The search looked for a bulk modulus of 140.5 GPa, within 5.0 GPa, among 14 crystals that contain oxygen. Each candidate was calculated in turn in UPET at the PET-OMat-S level. Below, each candidate is listed with its volume per atom, taken from earlier calculations.

```
candidate           structure  volume per atom (Å³)
CaO                 rock salt                14.172
BaRuO3       cubic perovskite                13.287
Mg3MnZnCdO6                Cm                13.290
Li2MnFeO4                  P2                 9.464
MgAl2O4                spinel                 9.744
AlGaAu2O4                R-3m                11.985
LuFeBi2O6                  R3                14.081
BaCdSeO                  Cmcm                24.114
ScAlFe2O6                  R3                10.444
HfNiO3                    R-3                11.503
ScMn2BiO6                  R3                12.207
CdCoO2                 P4/mmm                12.027
WMoPb2O8                  I-4                15.642
TiTaO4                P-42_1m                11.491
```

The choice of candidates followed earlier results for crystals that contain oxygen, in which a larger volume per atom mostly came with a lower bulk modulus.

1. For the first candidate, Mg3MnZnCdO6, the result was 108.8 GPa.
2. A candidate with a smaller volume per atom was needed because the result was too low. ScAlFe2O6, with 10.444 Å³, gave 188.6 GPa.
3. A linear estimate from the last two results placed the target near a volume per atom of 12.159 Å³. The closest candidate left was ScMn2BiO6, with 12.207 Å³, which gave 125.6 GPa.
4. Taking a linear estimate through the two latest results, the target corresponded to a volume per atom of about 11.790 Å³. AlGaAu2O4 came nearest with 11.985 Å³ and gave 155.1 GPa.
5. The result was too high, so a crystal with a larger volume per atom was taken next: CdCoO2, whose volume per atom is 12.027 Å³. It gave 142.9 GPa.

As this crystal met the target of 140.5 GPa, it was taken as the result of the search.